We search for the thickness of a film with (111) faces that brings the density of states near the Fermi level of Ta (bcc) to 1.24 states/eV per atom, with a tolerance of 0.01 states/eV per atom. Each run uses PBE in Quantum ESPRESSO. The choice of settings is limited to 3.8, 6.7, 9.6 and 12.5 Å.

Starting at 3.8 Å gives 1.06 states/eV per atom. The first result, taken at an end of the range, was too low. This leaves only one direction open. Running with 9.6 Å gives 1.24 states/eV per atom. This falls within the tolerance. The search is complete after two runs.